Target for this series: a mean nearest-neighbour distance of 2.2531 Å for ScCuTeO (Pmm2), within 0.0020 Å, by adjusting the biaxial strain in the (001) plane. Calculations are done with PBE in CP2K 2026.2. Only the settings 0, +1, +2 and +3 % were available for the calculations.

The initial run at 0 % returned 2.2088 Å. Since the value so far is too low and stretching a crystal usually moves its atoms apart, the search continued with +1 %. This run gave 2.2236 Å. A straight line through the last two runs reaches the target at about +3.0 %. The nearest available setting, +3 %, gave 2.2541 Å. This result falls within the accepted tolerance around the target of 2.2531 Å. No further setting was tested.